Finding the biaxial strain in the (110) plane that gives FeNi (P4/mmm) its wanted volume per atom

Calculations with LDA in VASP 6.6.1 tell us at which biaxial strain in the (110) plane the volume per atom of FeNi (P4/mmm) equals 10.41 Å³ within 0.01 Å³. Only the settings 0, +1, +2 and +3 % are available for a run, and the search stays within them.

The first run, at +3 %, gives 10.53 Å³. So far the value is too high. We know that stretching a crystal usually gives it more volume. This points to +1 % as the next setting, and it yields 10.41 Å³. This meets the target of 10.41 Å³ within the tolerance, after two runs in total.